# Search over pressure for a target mean nearest-neighbour distance in AlAs (zinc blende)

For AlAs (zinc blende) we set out to find the pressure at which its mean nearest-neighbour distance reaches 2.4496 Å, within 0.0020 Å, by calculation with PET-MAD-S 1.6 in UPET 0.3.1. The set of settings we were able to run comprises 0, 1, 2 and 3 GPa and nothing else.

We began at 0 GPa and obtained 2.4602 Å. The value obtained so far was too high, and since pressure usually brings the atoms closer together, the search moved to 2 GPa, which gave 2.4375 Å.

From a linear estimate based on the last two runs we expected the target at about 0.9 GPa, so we ran at 1 GPa, the closest setting available, and obtained 2.4485 Å. This brought the search to an end after three runs: the setting 1 GPa gives 2.4485 Å, as close to 2.4496 Å as required.